# Screening of crystals of four elements for a chosen effective hole mass

The task was to identify, among 13 crystals of four elements, a crystal with an effective hole mass of 1.04 mₑ ± 0.05 mₑ. I calculated candidates one by one using rSCAN in GPAW 26.7.0. Earlier calculations provide the band gap for all candidates. I list them here.

| candidate | structure | band gap (eV) |
|---|---|---|
| AlGa2SbAs2 | I-4m2 | 0.725 |
| InBSbP | P3m1 | 0.444 |
| SrTiAl2O6 | R32 | 2.165 |
| BaZrAl2O6 | I-42m | 3.425 |
| YAl2GaN4 | P3m1 | 2.660 |
| SrZrAl2O6 | I-42m | 3.282 |
| AlBSbP | P3m1 | 0.887 |
| AlGa2InP4 | Pm | 1.586 |
| AlGa2As2P | I-4m2 | 1.783 |
| Al6SbAs2P3 | P3m1 | 0.674 |
| YInSi2O7 | C2 | 4.396 |
| AlGaAsP | Pmm2 | 1.600 |
| ScAl2GaN4 | P3m1 | 3.423 |

For crystals of four elements, earlier results show that a larger band gap mostly goes with a larger effective hole mass, and I choose the next candidate on that basis.

1. My first calculation was for YInSi2O7. It gave 2.48 mₑ.
2. Since the value exceeds the target, I took AlGaAsP, whose band gap is smaller at 1.600 eV. The result was 0.25 mₑ.
3. By a linear estimate from the last two results, the target corresponds to a band gap near 2.591 eV. The closest candidate left is YAl2GaN4, at 2.660 eV. It gave 0.81 mₑ.
4. A straight line through the last two results puts the target at a band gap of about 3.095 eV. Of the remaining candidates, SrZrAl2O6 comes nearest (3.282 eV), and it gave 1.02 mₑ.

With this result inside the tolerance, I have found the crystal, after four runs.